At which pressure does the c-axis Drude plasma energy of TiAl (P4/mmm) come to 4.987 eV, within 0.030 eV? This is answered with calculations in the unnamed code, using PBEsol. Runs can be carried out at 0, 5, 10, 15 and 20 GPa and at no other settings.

We begin with a run at 0 GPa. This gives 4.573 eV. The first run was made at a setting at one end of the range, and its value was too low, so only settings on one side remain. The next run therefore uses 5 GPa, which gives 4.739 eV. The last step moved toward the target but fell short. So the next setting is 15 GPa, further along. The result is 4.989 eV. That meets the target of 4.987 eV. No further runs are needed.